## Search over pressure for a prescribed change in volume per atom of TiSi2C3 (P3m1)

The question is at which pressure the change in volume per atom of TiSi2C3 (P3m1) equals −2.5 %, to within 0.3 %. It is answered by PBEsol calculations carried out in VASP. Runs are available only at the following settings: 5, 10, 15 and 20 GPa.

First run: setting 20 GPa, result −9.1 %.

The initial run, at the outermost available setting, gave a value that is too low. One side of the range is left. 10 GPa is tried next and yields −5.0 %.

Assuming a linear dependence between the last two runs gives 3.9 GPa. The closest setting available, 5 GPa, yields −2.6 %.

The tolerance is met. No further runs are made.